Selecting from crystals that contain nitrogen by band gap

To find a crystal among 12 crystals that contain nitrogen with a band gap of 5.6 eV, within 0.2 eV, the candidates were calculated one by one with r2SCAN, using the unnamed plane-wave code.

The following table lists the known mean atomic mass of each candidate.

```
candidate  structure  mean atomic mass (u)
GaN             P2_1                  41.9
La3GaN4           Pm                  67.8
Ti3AgN         Pm-3m                  53.1
AlN            Fm-3m                  20.5
GaAl3N4           Pm                  25.8
LiGeN         P6_3mc                  31.2
Ga2InN3       Cmc2_1                  49.4
GaN        NiAs type                  41.9
GaN              R3m                  41.9
TaN        rock salt                  97.5
GaN             I4mm                  41.9
Al2InN3           P1                  35.1
```

Among crystals that contain nitrogen, earlier results had shown that a higher mean atomic mass was mostly accompanied by a smaller band gap. I used this to choose the next candidate. The search began with GaAl3N4, which gave 4.1 eV. Since the result was too low, the next candidate was chosen with a lower mean atomic mass. This was AlN (20.5 u), which gave 5.5 eV. The search therefore ended with this crystal, which came within the tolerance of the target.